I want to know at which shear strain between [100] and [010] the mean nearest-neighbour distance of Tl2BiSbS4 (C2/m) comes to 2.8375 Å, within 0.0020 Å. To find out, I run PBEsol calculations in VASP. For this question, I am limited to 0, +1.5, +3 and +4.5 %.

The first run, at +1.5 %, gives 2.8478 Å. The value so far is too high, but I do not yet know which way to go. A second run at 0 % gives 2.8570 Å. A straight line through the last two runs reaches the target at about +3.2 %. The nearest setting available is +3 %, which gives 2.8361 Å. That is close enough to the target of 2.8375 Å, and I stop after three runs.